The task is to find the pressure at which Ti2Al3Co (P4mm) has a lattice parameter a of 2.904 Å, within 0.003 Å. The runs use r2SCAN in VASP. The calculations can be done at 0, 2.5, 5 and 7.5 GPa and at no other setting.

At 7.5 GPa, the first run gives 2.864 Å. Because pressure usually shortens the lattice parameters and the current value is too low, the next setting to try is 5 GPa. This yields 2.879 Å. By a linear estimate the target lies near 0.8 GPa. The nearest setting available is 0 GPa. Result: 2.911 Å. The results at 0 GPa and 5 GPa bracket the target. So 2.5 GPa is next. Result: 2.894 Å. No setting reaches 2.904 Å within the tolerance. The two neighbouring settings 0 GPa and 2.5 GPa give results on either side of it. Of these, 0 GPa is closer, with 2.911 Å. Drawing a straight line between the results gives roughly 1.0 GPa.